To find an ionisation energy of 5.20 eV within 0.08 eV among 9 films with (110) faces, the candidates are calculated one by one with r2SCAN+D3(BJ) in VASP. The crystal structures used in these calculations had previously been relaxed with r2SCAN.

The following table reports the band gap of each candidate from earlier calculations.

```
candidate,crystal structure,film,band gap (eV)
CsTlICl(110),P4mm,10.3 Å,3.3
Li2SiO3(110),Cmc2_1,9.3 Å,4.9
BaO2(110),I4/mmm,16.0 Å,2.7
CsKF2(110),P4/mmm,8.6 Å,5.2
Mg2Si(110),antifluorite,9.0 Å,0.8
AlN(110),zinc blende,15.5 Å,3.3
AlAs(110),zinc blende,6.0 Å,0.6
Na3BrCl2(110),I4/mmm,5.7 Å,5.7
CuCl(110),zinc blende,9.4 Å,1.5
```

Earlier results for films with (110) faces show that those with a larger band gap mostly have a higher ionisation energy. This guides the choice of candidates.

The first candidate is Li2SiO3(110), with an ionisation energy of 5.98 eV. Too high a value calls for a smaller band gap, so CsTlICl(110) (3.3 eV) follows. It gives 5.18 eV. This is the crystal that was looked for, and the search ends.